For GaInSb2 (R3m), which share of Sb replaced by As brings the lattice parameter a to 7.7588 Å, give or take 0.0300 Å? We find out by running PET-MAD-S 1.6 in UPET. Only the settings 0, 16.7, 66.7, 83.3 and 100 % can actually be computed here.

Our first calculation is at 100 %, and it gives 7.2155 Å. We started at the edge of the range and landed too low. From here the search can only go one way, so we try 66.7 %. This gives 7.3981 Å. From a linear estimate, the target should lie near 1 %. The closest setting available is 0 %, giving 7.7705 Å. This is within the tolerance, and no further runs are needed.

The following table gathers the runs discussed above and keeps the order in which they were run.

| share replaced (%) | a (Å) |
|---|---|
| 100 | 7.2155 |
| 66.7 | 7.3981 |
| 0 | 7.7705 |